To find a minimum direct gap of 2.722 eV, within 0.070 eV, among 12 crystals that contain antimony, I ran G0W0@PBE calculations in VASP for one candidate after another. The crystal structures had been relaxed with PBEsol before these calculations.

The candidates and their known mean atomic masses are as follows.

| candidate | mean atomic mass (u) |
|---|---|
| Al3GaSb3As (Cm) | 74 |
| AgSbSe2 (P3m1) | 97 |
| Al5InSb2As4 (Pmm2) | 66 |
| KLi2Sb (Heusler) | 44 |
| Al3Sb2As (P3m1) | 67 |
| LiZnSb (half-Heusler) | 65 |
| InAlSb2 (R3m) | 96 |
| LiMgSb (half-Heusler) | 51 |
| Ca2SbI (P3m1) | 82 |
| Al4Sb3As (P3m1) | 69 |
| Al3SbAs2 (Imm2) | 59 |
| NaSbN2 (R-3m) | 43 |

The choice of the next candidate is guided by earlier results for crystals that contain antimony, in which a higher mean atomic mass mostly coincided with a smaller minimum direct gap.

1. The calculation for AgSbSe2, the first candidate, gives 0.702 eV.
2. Too low, so Al3SbAs2 was next, as its mean atomic mass of 59 u is lower. The result was 1.705 eV.
3. The value is too low. Moving to a lower mean atomic mass, the next candidate was NaSbN2, with 43 u, and it gave 2.908 eV.
4. Draw a straight line through the last two points. It reaches the target at a mean atomic mass of roughly 45 u. KLi2Sb, at 44 u, is the closest match left. It gives 2.682 eV.

This is the crystal in question, and the search ends after four runs.